**Locating a specified elastic constant C13 among crystals of three elements**

One candidate at a time, MACE-MPA-0+D3(BJ) calculations in MACE give the elastic constant C13 of 11 crystals of three elements, until one reaches 116 GPa within 4 GPa. The following table lists the mean nearest-neighbour distance for each candidate, taken from earlier calculations.

<table>
<tr><th>candidate</th><th>structure</th><th>mean nearest-neighbour distance (Å)</th></tr>
<tr><td>Zr5SeS9</td><td>P3m1</td><td>2.5687</td></tr>
<tr><td>ScSiSe3</td><td>R-3</td><td>2.3655</td></tr>
<tr><td>Si3Ge3N8</td><td>R3</td><td>1.7689</td></tr>
<tr><td>Ta2W2O11</td><td>R-3m</td><td>1.8433</td></tr>
<tr><td>MgPbO2</td><td>P4mm</td><td>2.0933</td></tr>
<tr><td>Y3GaO6</td><td>R3</td><td>2.1035</td></tr>
<tr><td>Ba3SnO5</td><td>I4/mcm</td><td>2.3100</td></tr>
<tr><td>ScInN2</td><td>R3m</td><td>2.1120</td></tr>
<tr><td>Li4I3Cl</td><td>P3m1</td><td>2.5783</td></tr>
<tr><td>Hg3SeS2</td><td>P3m1</td><td>2.5826</td></tr>
<tr><td>GaTlS2</td><td>P3m1</td><td>2.4849</td></tr>
</table>

Among crystals of three elements, a larger mean nearest-neighbour distance mostly goes with a lower elastic constant C13, according to earlier results. This guides the choice of candidates. First calculated is Li4I3Cl. Its elastic constant C13 comes out as 8 GPa. Since the value is below the target, a crystal with a smaller mean nearest-neighbour distance is chosen next. This is Si3Ge3N8, at 1.7689 Å, and it gives 116 GPa. That is within the tolerance, which ends the search with this crystal.